### Finding a target electron affinity among sheets that contain boron

We search 9 sheets that contain boron for one whose electron affinity equals 3.844 eV within 0.070 eV. Each candidate in turn gets a calculation with rev-vdW-DF2 in VASP. Earlier calculations provide the following values of the mean nearest-neighbour distance for the candidates.

| candidate | form | mean nearest-neighbour distance (Å) |
|---|---|---|
| BSb | single layer | 2.16 |
| BP | single layer | 1.85 |
| B3P2N | single layer | 1.60 |
| B2AsN | single layer | 1.60 |
| B2O3 | 3 layers | 1.37 |
| B2SeC | 3 layers | 1.74 |
| BN | 4 layers | 1.45 |
| BAs | 2 layers | 1.96 |
| InB2N3 | 3 layers | 1.57 |

To choose among the candidates, the search uses what earlier results show for sheets that contain boron, namely that a larger mean nearest-neighbour distance mostly comes with a larger electron affinity.

We begin with B2O3 and obtain 2.561 eV. This is too low, so the next candidate has a larger mean nearest-neighbour distance: BP, with 1.85 Å. It gives 4.325 eV. From a straight line through the last two results, the target corresponds to a mean nearest-neighbour distance of about 1.72 Å. Of the crystals left, B2SeC (1.74 Å) fits best and returns 3.840 eV. This value meets the target of 3.844 eV, so the search has found its crystal.